We looked for a shear modulus of 48 GPa, within 2 GPa, among 10 crystals of space group P3m1. One candidate at a time was calculated with r2SCAN in the unnamed plane-wave code. The table below lists the volume per atom of each candidate, taken from earlier calculations.

```
candidate  volume per atom (Å³)
Hg4SeS3                    26.9
AlIn3Sb3N                  28.5
Ag2RhIr                    15.5
Si4GeSn                    22.8
Zn4SeS3                    20.4
GaBSb2                     23.2
Cd4SeS3                    26.2
Cu2AgRu                    13.6
GaIn2As3                   26.6
ScIn3N4                    15.3
```

In earlier results for crystals of space group P3m1, crystals whose volume per atom is larger mostly have a lower shear modulus. We rely on this trend when selecting candidates. The first candidate was GaIn2As3, with a shear modulus of 32 GPa. Since the value was below the target, we chose a crystal with a smaller volume per atom. The choice was Si4GeSn, at 22.8 Å³, which gave 55 GPa. Drawing a straight line through the last two results gives a volume per atom of about 24.0 Å³ for the target. We chose GaBSb2, at 23.2 Å³, and obtained 47 GPa. It is therefore the crystal that was looked for. The search required three runs.